Problem: from 12 crystals of space group Fmmm, find a crystal with a density of 18.4 g/cm³ (tolerance 0.4 g/cm³). The density is computed with PET-OMat-S in UPET for one candidate at a time. The following table gives the known mean atomic mass of every candidate.

```
candidate,mean atomic mass (u)
ReMo2,126
NaAuPb,142
TaW4,183
Mn3ZnGa2Co2N2,52
InTlAsCl,107
Ta2Al9W,66
Fe2Ru,71
InAu3,176
Ti3NbMn4,57
W2MoSi6,70
TiTa2Al9,54
Fe3Ni2,57
```

Among crystals of space group Fmmm, earlier results show a common trend: the higher the mean atomic mass, the higher the density, in most cases. This trend directs the search. The first candidate is Fe2Ru. Its density comes out as 9.2 g/cm³. This is too low, so a crystal with a higher mean atomic mass is taken next: TaW4, with 183 u. It gives 18.4 g/cm³. With a result this close to 18.4 g/cm³, this crystal is the one looked for, and the search is complete.